At which biaxial strain in the (001) plane does the band gap of MgSO4 (Cmcm) come to 7.948 eV, within 0.006 eV? This is determined with HSE06@PBE in GPAW 26.7.0. The crystal structures had been relaxed beforehand with r2SCAN. Calculations are available for -1.5, -1, -0.5 and 0 % only.

Starting at 0 %, a value of 7.901 eV is obtained.

The first run was made at the extreme setting and gave a value that is too low, so only settings on one side remain. The next run, at -0.5 %, gives 7.947 eV.

This is within the tolerance, and the search is ended.